Suppose we need Ta5Si3 (I4/mcm) with an in-plane stress of -4.556 GPa, within 0.400 GPa. Which biaxial strain in the (001) plane achieves this? Calculations with LDA in VASP 6.6.1 will tell. Calculations are available only at the following settings: -1, -0.5, +0.5 and +1 %.

A first calculation at -0.5 % returns -2.274 GPa. Recall that more stretching needs more tensile stress. The value so far being too high, the next run takes -1 %, and the result is -4.613 GPa. This is within the tolerance, so the search ends.